The aim here is to identify, among 10 films that contain silicon, a crystal whose minimum direct gap equals 2.296 eV within 0.100 eV. Candidates are calculated one after another with PBE in Quantum ESPRESSO.

The mean nearest-neighbour distance of each candidate is known from earlier calculations and is listed below.

<table>
<tr><th>candidate</th><th>crystal structure</th><th>film</th><th>mean nearest-neighbour distance (Å)</th></tr>
<tr><td>ZnSiO3(100)</td><td>C2/m</td><td>5.9 Å</td><td>1.73</td></tr>
<tr><td>Mg6SiGe2(100)</td><td>Immm</td><td>4.5 Å</td><td>2.70</td></tr>
<tr><td>CdSiO3(100)</td><td>C2/m</td><td>6.7 Å</td><td>1.77</td></tr>
<tr><td>MgSiO3(0001)</td><td>R-3</td><td>9.2 Å</td><td>1.82</td></tr>
<tr><td>Si5Ge2C(100)</td><td>I-4</td><td>5.3 Å</td><td>2.12</td></tr>
<tr><td>Si2SeO3(0001)</td><td>–</td><td>7 Å, Se at the surface</td><td>1.70</td></tr>
<tr><td>SiGe2Pb3(11-20)</td><td>P3m1</td><td>4.5 Å</td><td>2.73</td></tr>
<tr><td>SnSiO4(110)</td><td>I4_1/amd</td><td>7.0 Å</td><td>1.74</td></tr>
<tr><td>Si5Se2O8(001)</td><td>–</td><td>9 Å, Se at the surface</td><td>1.69</td></tr>
<tr><td>NbSi2BiO8(100)</td><td>I-4m2</td><td>10.3 Å</td><td>1.73</td></tr>
</table>

In earlier results for films that contain silicon, the mean nearest-neighbour distance and the minimum direct gap mostly move in opposite directions, those with a larger mean nearest-neighbour distance having a smaller minimum direct gap. This serves as a guide to the choice.

1. The first candidate is Si5Se2O8(001), for which the minimum direct gap comes out as 2.477 eV.
2. This result is too high, so a crystal with a larger mean nearest-neighbour distance is taken next: SnSiO4(110), with a mean nearest-neighbour distance of 1.74 Å. It gives 1.718 eV.
3. This result is too low, so a crystal with a smaller mean nearest-neighbour distance is taken next: Si2SeO3(0001), with a mean nearest-neighbour distance of 1.70 Å. It gives 2.328 eV.

This crystal thus satisfies the criterion, and the search ends here.